At which biaxial strain in the (010) plane does the density of Nb2W5 (C2/m) reach 16.35 g/cm³, within 0.01 g/cm³? Calculations with PBEsol in VASP answer this. The calculations are limited to -1.5, -1, -0.5 and 0 %.

The first run, at -1 %, gives 16.44 g/cm³. So far the result is too high, and stretching a crystal usually lowers its density. The search therefore moves to 0 %, with 16.26 g/cm³. From a straight line through the last two runs, the estimate is -0.50 %. The run at -0.5 %, nearest to it, gives 16.35 g/cm³. That is within tolerance, so no further run is needed. The search took three runs.